Our aim is a crystal with a density of 21.619 g/cm³, within 0.200 g/cm³, among 10 crystals of space group P4/mmm. We calculate candidates one after the other with HSE06 in the unnamed code.

For every candidate, the mean atomic mass is known in advance. The table lists it.

```
candidate  mean atomic mass (u)
Pt3Ir                       194
CuPd2Sn                      99
AlRu3Mo2                     87
Ru4SiGe                      84
Nb5Co4W                      88
AuPd2Sn                     132
CdPt                        154
AgPd2Sn                     110
Ba2ZrGeO6                    53
HfNbMo2N4                    65
```

Earlier results for crystals of space group P4/mmm show that those with a higher mean atomic mass mostly have a higher density, and this guides the choice. Our first calculation, for CuPd2Sn, yields a density of 10.555 g/cm³. We are below the target and move to a higher mean atomic mass: CdPt, at 154 u, yields 14.968 g/cm³. The result is too low, so we move to a crystal with a higher mean atomic mass: Pt3Ir, with 194 u. It gives 21.713 g/cm³. This crystal is the one the search looks for, so it ends here.